## Tuning the mean nearest-neighbour distance of Ca2PI (R-3m) by thickness of a film with (11-20) faces

For Ca2PI (R-3m), we want the thickness of a film with (11-20) faces at which its mean nearest-neighbour distance equals 2.9041 Å within 0.0060 Å. Runs with PET-MAD-S 1.6 in UPET 0.3.1 settle this. Only the settings 4.3, 8.6, 12.9 and 17.2 Å were available for the calculations.

The search begins at 8.6 Å, with a result of 2.8726 Å. Since the value is too low and one run leaves the direction open, we add a run at 4.3 Å, giving 2.8087 Å. Wrong direction, so we switch to 17.2 Å on the other side and get 2.9255 Å. The runs at 8.6 Å and 17.2 Å lie on either side of the target, so we go to 12.9 Å between them, which gives 2.9055 Å. The result is within the tolerance, so the search is complete after four runs in total.